# Crystals of three elements with a given minimum direct gap

This entry searches 8 crystals of three elements for a minimum direct gap of 0.93 eV within 0.06 eV. Each candidate is calculated in turn with LDA in PySCF. Before these calculations, all structures had been relaxed with HSE06. The candidates and their mean atomic masses, known in advance:

```
candidate,mean atomic mass (u)
CaCu2Te2 (P-3m1),84
Mg3SbN (Pm-3m),42
CaCu2Se2 (P-3m1),65
CaCu2S2 (P-3m1),46
Ba2HfSe4 (I4/mmm),110
Hf2CN4 (P-3m1),61
HfPb2Se4 (I4/mmm),130
Mg3PN (Pm-3m),24
```

The candidates are crystals of three elements. Earlier results for crystals of three elements indicate that a higher mean atomic mass mostly comes with a smaller minimum direct gap, and this guides which candidate is tried. A first calculation for Mg3PN yields 1.88 eV. This is too high, so a crystal with a higher mean atomic mass is next: CaCu2Se2, with 65 u. It gives 0.45 eV. A linear estimate through the last two points gives a mean atomic mass of about 51 u, so CaCu2S2, at 46 u, is next. It yields 0.91 eV. This crystal is the one sought, and the search ends after three runs.